**Finding the pressure that gives LiCl (rock salt) the wanted volume per atom**

Using the chgnet package with CHGNet 0.3.0, I searched for the pressure at which the volume per atom of LiCl (rock salt) comes to 14.9 Å³, within 0.1 Å³. Calculations were possible at 0, 1.5, 3, 4.5 and 6 GPa, and at no other settings.

Starting at 0 GPa gives 17.0 Å³.

Pressure lowers the volume per atom. Given that the value is too high, 1.5 GPa is the sensible next setting, and it gives 16.5 Å³.

The last two runs, joined by a straight line, hit the target at roughly 6.3 GPa. 6 GPa is the nearest setting I can use, and it gives 15.0 Å³.

That is within the tolerance, so the search stops here.